**Biaxial strain in the (110) plane needed to reach a target minimum direct gap in AlBP2 (P-4m2)**

For AlBP2 (P-4m2), the question is which biaxial strain in the (110) plane gives a minimum direct gap of 0.43 eV, within 0.01 eV. Calculations with LDA, run in CP2K, are used to answer it. Keep in mind that runs exist only for -2.25, -1.5, -0.75 and 0 %, so the answer must be one of these settings.

We begin at 0 %, where the calculation gives 0.59 eV. The search began at one boundary of the settings, where the value proved too high. Moving to the only side left, it tries -1.5 % and finds 0.43 eV. This is close enough to 0.43 eV to stop, after two runs in total.